**Setting the lattice parameter c of BaSrSeO (P4/mmm) through the choice of pressure**

Task: find the pressure at which BaSrSeO (P4/mmm) has a lattice parameter c of 6.139 Å ± 0.010 Å, using vdW-DF-C09 in SIESTA 5.4.2. The available settings are 0, 2, 4 and 6 GPa, and no others.

The first run, at 6 GPa, gives 6.010 Å. So far the result is too low, and pressure usually shortens the lattice parameters. The search therefore moves to 2 GPa and obtains 6.140 Å. The result is close enough to 6.139 Å, and the search ends here.